At which strain along [0001] under uniaxial stress does the volume per atom of Fe2S3 (R-3c) reach 12.961 Å³, within 0.020 Å³? Calculations with PBEsol in VASP 6.6.1 are used to find out. Runs can be performed at -3, -1.5, 0, +1.5 and +3 % and at no other settings.

The search begins at 0 %, which gives 13.146 Å³.
The current result is too high, and stretching a crystal usually gives it more volume. This points to -3 % as the next setting. The run there gives 12.951 Å³.
The search ends here, after two runs. The result is within the tolerance.